**Density of GaSb (zinc blende) as a function of share of Ga replaced by Al**

The target is a density of 4.065 g/cm³ for GaSb (zinc blende), to within 0.060 g/cm³. The setting varied is share of Ga replaced by Al, and each run uses PBE in VASP. Of all possible settings, only 0, 25, 50, 75 and 100 % are covered by calculations.

A first calculation at 25 % returns 4.994 g/cm³. The result exceeds the target. To find the direction, a second run follows at 75 % and yields 4.383 g/cm³. Moving further in the same direction, to 100 %, gives 4.081 g/cm³. That result meets the target of 4.065 g/cm³ within the tolerance, so no further runs are needed.